The runs below search for the share of Se replaced by Te that gives BaSe (rock salt) a bulk modulus of 40.3 GPa, allowing 0.4 GPa either way. They were done with PBEsol in VASP. Calculations exist at 0, 25, 50, 75 and 100 %. Settings in between were not run.

The first run, at 100 %, gives 32.2 GPa.

The search started at one end of the available settings. That first value is too low, so the remaining candidates all lie on one side, and 50 % comes next. Its result is 35.5 GPa.

Since the last step did not go far enough, 0 % is tried next, and it gives 40.4 GPa.

This meets the target of 40.3 GPa within the tolerance. The search took three runs in total.

An interpolation between the runs puts the setting for exactly 40.3 GPa at about 1.0 %.